This search varies the share of P replaced by As for AlGa2P3 (Cc) until its lattice parameter a comes within 0.020 Å of 12.076 Å. Each run uses MACE-MPA-0 in MACE. Runs are possible only at 0, 16.7, 50, 83.3 and 100 %.

The first run, at 0 %, gives 11.673 Å. The opening run takes an extreme setting. Its value comes out too low, so only the settings on one side stay in play. Next is 50 %, which gives 11.908 Å. The last two runs, joined by a straight line, point to about 86 %. The next run, at 83.3 %, the nearest available setting, gives 12.068 Å. The value falls within the tolerance. No further run is needed.

This table collects the runs described above and keeps their original order.

```
share replaced (%)   a (Å)
0                   11.673
50                  11.908
83.3                12.068
```